**Search over pressure for a target entropy at 298 K of LiI (rock salt)**

For LiI (rock salt), the pressure was sought at which the entropy at 298 K equalled 41 J/(K·mol of atoms) to within 1 J/(K·mol of atoms). The entropy at 298 K was calculated with PBEsol using Quantum ESPRESSO 7.5. Runs were possible only at the following settings: 0, 1.5, 3 and 6 GPa.

At 3 GPa, the initial calculation yielded 37 J/(K·mol of atoms).

The value was below the target. To establish the direction of change, a second run was made at 1.5 GPa, and it gave 39 J/(K·mol of atoms).

A linear estimate from the last two runs placed the target near 0.0 GPa. The run was made at the closest available setting, 0 GPa, and gave 42 J/(K·mol of atoms).

The value was within the tolerance, so the search concluded after three runs.